For Pb2SeS (P4/mmm), the biaxial strain in the (001) plane required for a mean nearest-neighbour distance of 2.9777 Å within 0.0030 Å is located by successive PBEsol runs in GPAW. Calculations are available only at the following settings: -2.25, -1.5, -0.75 and 0 %.

The first setting, -1.5 %, yields 2.9549 Å. The current value is too low. Since stretching a crystal usually moves its atoms apart, the next run uses -0.75 % and gives 2.9774 Å. This lies within the tolerance, and the search ends.